The question here concerns GaAlAs2 (R3m): for what pressure is its band gap equal to 0.50 eV, within 0.01 eV? I address it with LDA, as implemented in GPAW 26.7.0. The atomic positions and cell shapes are those obtained by an earlier relaxation with PBE. Calculations are available only at the following settings: 0, 0.5, 1 and 1.5 GPa.

The run at 1.5 GPa, with which I began, gives 0.64 eV. I began at one end of the range of settings, and the result there was too high. All remaining candidates lie on the opposite side, so the second run uses 1 GPa. It gives 0.60 eV. The straight line through the previous two results meets the target near -0.25 GPa. I chose 0 GPa as the closest setting and obtained 0.50 eV. With this result inside the tolerance, no further runs are needed. The search took three runs.